Determination of the biaxial strain in the (0001) plane that gives MoSeS (P3m1) a specified density

The question considered here is the biaxial strain in the (0001) plane at which MoSeS (P3m1) attains a density of 5.91 g/cm³, with a tolerance of 0.03 g/cm³. Calculations with PBE+D3(BJ), carried out in GPAW 26.7.0, are used to answer it. Calculations are available only at -3, -1.5, 0, +1.5 and +3 %.

At 0 %, the starting point, the calculation gives 6.22 g/cm³.

Stretching a crystal usually lowers its density, as is known. As the value so far is too high, the search continues with +3 %, which produces 5.92 g/cm³. With this result inside the tolerance, the search is complete after two runs.